The task: find the biaxial strain in the (001) plane that gives InFePN (Pmm2) a density of states near the Fermi level of 0.555 states/eV per atom, within 0.008 states/eV per atom. We use PBEsol in VASP. The available runs use -1.5, 0, +1.5 and +3 %, and nothing lies in between.

At 0 %, the first calculation yields 0.497 states/eV per atom. The result lies below the target, and one run leaves the direction open. We therefore calculate at −1.5 % and find 0.469 states/eV per atom. A linear estimate gives about +3.1 %. Since +3 % is the nearest available setting, we run it and get 0.637 states/eV per atom. Drawing a straight line through the last two results, we expect the target at about +0.8 %. The closest setting we can use is +1.5 %, which yields 0.559 states/eV per atom. This lies within the tolerance, so the search stops after four runs.